### Screening of crystals that contain titanium for a given formation energy

Among 11 crystals that contain titanium, we searched for one with a formation energy of -0.59 eV/atom to within 0.08 eV/atom. Each candidate was calculated in turn with TPSS as implemented in VASP. The following table reports, for each candidate, the mean nearest-neighbour distance obtained in earlier calculations.

```
candidate,structure,mean nearest-neighbour distance (Å)
Zr2TiN3,P-3m1,2.227
TiSiO4,Imm2,1.675
Ti3NbSi4,Pmmm,2.596
Ti3MoSi4,Pmmm,2.571
Zr2TiPb3O9,Pm,2.065
Ti3Zn,Cu3Au type,2.807
Ti2RuMo2,I4/mmm,2.663
TiNbAlC,P-6m2,2.319
Ca2TiPbO6,P4/mmm,2.133
Ti6O,P-31m,2.088
Sr2TiIrO6,P4/mmm,2.123
```

For crystals that contain titanium, earlier results indicate that the formation energy is mostly higher where the mean nearest-neighbour distance is larger. The choice of candidates follows this trend. The first candidate was Ti6O, with a formation energy of -0.84 eV/atom. The last result fell short of the target. We therefore moved to a larger mean nearest-neighbour distance and calculated Ca2TiPbO6 (2.133 Å), obtaining -2.29 eV/atom. Contrary to the rule of thumb, Ca2TiPbO6 moved the result away from the target. Factors other than the mean nearest-neighbour distance must also play a part. With the result below the target, we turned to Ti2RuMo2, whose mean nearest-neighbour distance of 2.663 Å is larger. It yielded -0.42 eV/atom. Drawing a straight line through the last two results gives a mean nearest-neighbour distance of about 2.615 Å for the target. We chose Ti3NbSi4, at 2.596 Å, and obtained -0.54 eV/atom. It is therefore the crystal that was looked for. The search required four runs.